The pressure is varied for NbAlO4 (P2_1/c). The aim is a lattice parameter a of 4.7974 Å, with a tolerance of 0.0030 Å. Quantum ESPRESSO 7.5 computes each run with PBEsol. The search is limited to the settings 0, 3, 6 and 9 GPa.

The search begins at 0 GPa. This gives 4.8148 Å.

The value so far is too high. We know that pressure usually shortens the lattice parameters. The next setting is therefore 3 GPa. It gives 4.7958 Å.

The run at 3 GPa gives 4.7958 Å, which meets the target. In total, two runs were made.